### Tuning the band gap of KNaO (half-Heusler) through the pressure

This study searches for the pressure that brings the band gap of KNaO (half-Heusler) to 3.953 eV, to within 0.070 eV, using G0W0@PBE calculations in VASP. Before these calculations, all structures were relaxed with PBE. Runs can be performed at 0, 5, 10, 15 and 20 GPa, and at no settings in between.

At 5 GPa, the first calculation gives a value of 3.589 eV.

This is too low, and a single run does not show which direction to go, so a second run is made at 15 GPa. It gives 4.242 eV.

A straight line through the last two runs reaches the target at about 10.6 GPa. The nearest available setting is 10 GPa, which gives 3.956 eV.

The result lies within the tolerance, and the search is complete after three runs.